This search asks which of 12 films with (111) faces has a surface energy of 0.880 J/m² to within 0.060 J/m². Candidates are calculated one by one with PET-OMat-S, using UPET. The mean nearest-neighbour distance of each candidate is known from previous calculations and is given in the table.

| candidate | crystal structure | film | mean nearest-neighbour distance (Å) |
|---|---|---|---|
| Ni(111) | fcc | 12.0 Å | 2.4647 |
| Al3Cu(111) | Cu3Au type | 9.1 Å | 2.6888 |
| Fe(111) | bcc | 4.9 Å | 2.3780 |
| Ag(111) | fcc | 9.6 Å | 2.9225 |
| FeNi3(111) | Cu3Au type | 8.2 Å | 2.4548 |
| NbZn3(111) | Cu3Au type | 4.5 Å | 2.6002 |
| PdPt3(111) | Cu3Au type | 4.6 Å | 2.7599 |
| Mg2Ge(111) | antifluorite | 14.7 Å | 2.7514 |
| TiAl3(111) | Cu3Au type | 11.4 Å | 2.7413 |
| NiSi2(111) | fluorite | 6.2 Å | 2.3310 |
| Ag3Pt(111) | Cu3Au type | 9.3 Å | 2.8421 |
| Au(111) | fcc | 16.8 Å | 2.9325 |

In earlier results for films with (111) faces, a larger mean nearest-neighbour distance usually came with a lower surface energy. The search makes use of this.

We start with NiSi2(111), which gives 1.143 J/m². The result is above the target. Next is Fe(111), with a larger mean nearest-neighbour distance of 2.3780 Å, which gives 2.763 J/m². With Fe(111), we moved away from the target, which the rule of thumb did not predict. The mean nearest-neighbour distance alone does not decide the outcome. The search continues. Since the value is too high, we move to Au(111), which has a larger mean nearest-neighbour distance (2.9325 Å). The result is 0.625 J/m². From the last two results, a linear estimate suggests a mean nearest-neighbour distance of about 2.8664 Å. We take Ag3Pt(111), the nearest remaining crystal at 2.8421 Å, and get 0.911 J/m². Ag3Pt(111) gives 0.911 J/m², which meets the target. We needed four runs.